# Surface energy among films that contain copper

Among 12 films that contain copper, one is sought whose surface energy equals 1.908 J/m² to within 0.050 J/m². Candidates are calculated in turn with EAM, using LAMMPS. Earlier calculations provide the mean nearest-neighbour distance for every candidate. These values are given in the following table.

| candidate | crystal structure | film | mean nearest-neighbour distance (Å) |
|---|---|---|---|
| Co3NiCu(010) | Imm2 | 7.1 Å | 2.4869 |
| CuAg(11-20) | P3m1 | 8.2 Å | 2.5539 |
| Co2NiCu2(001) | Immm | 6.2 Å | 2.4805 |
| Zr2CuPt(110) | P4/mmm | 9.4 Å | 2.7995 |
| Cu2Ag(11-20) | P-3m1 | 4.0 Å | 2.5325 |
| AlCu3(111) | Cu3Au type | 4.3 Å | 2.5232 |
| Co2CuPt(110) | Pmmm | 4.2 Å | 2.5227 |
| Cu3Au(111) | Cu3Au type | 6.4 Å | 2.5737 |
| CuPd(110) | CsCl type | 6.4 Å | 2.5639 |
| CuAu2(0001) | P-3m1 | 13.2 Å | 2.6821 |
| Al2Cu3(001) | C2/m | 4.2 Å | 2.4810 |
| Al2CuAg(110) | P4mm | 7.9 Å | 2.6959 |

Within films that contain copper, earlier calculations show that a lower surface energy mostly accompanies a larger mean nearest-neighbour distance. Candidates are chosen with this in mind.

CuAg(11-20) is calculated first and gives 1.071 J/m². A smaller mean nearest-neighbour distance is called for, as the last value was too low. For Co2NiCu2(001), with a mean nearest-neighbour distance of 2.4805 Å, the calculation gives 2.279 J/m². A straight line through the preceding two results points to a mean nearest-neighbour distance of about 2.5030 Å. The candidate nearest this value is Co3NiCu(010) (2.4869 Å), for which 1.929 J/m² is obtained. This value agrees with the target of 1.908 J/m² within the tolerance, so this crystal is the one sought.